### Exercise: screening crystals that contain oxygen for a chosen transverse speed of sound

I look among 14 crystals that contain oxygen for one with a transverse speed of sound of 3.178 km/s, within 0.100 km/s. Each candidate is calculated separately with SevenNet-0+D3(BJ) in SevenNet. For each candidate, the volume per atom is known from earlier work, and I collect the values in the following table.

| candidate | volume per atom (Å³) |
|---|---|
| Mg4ZnCdO6 (P-3m1) | 10.081 |
| In2SiGeO7 (Imma) | 10.264 |
| LuSbO4 (P2_12_12) | 12.463 |
| ScAlCu2O4 (C2/m) | 11.351 |
| BaSrTiSnO6 (F-43m) | 13.236 |
| Sr2HfSnO6 (C2/m) | 13.593 |
| Zr3HfO8 (C2/c) | 11.354 |
| NaLiMn2O4 (Pmm2) | 10.325 |
| La2YCu3O6 (C2/m) | 17.056 |
| TiSiO4 (P2) | 15.799 |
| LiSn2BiO6 (P4/mmm) | 13.243 |
| Si6GeSnO16 (C2/m) | 8.634 |
| SiCO4 (C222_1) | 10.156 |
| YIn2Cu3O6 (C2/m) | 14.389 |

In earlier results for crystals that contain oxygen, the volume per atom and the transverse speed of sound mostly move in opposite directions: a larger volume per atom usually means a lower transverse speed of sound. I let this guide the search.

The first candidate is TiSiO4, and its transverse speed of sound comes out as 2.737 km/s. This is too low, so I take a crystal with a smaller volume per atom next: Sr2HfSnO6, whose volume per atom is 13.593 Å³. It gives 3.195 km/s. Sr2HfSnO6 meets the target with 3.195 km/s, after two runs.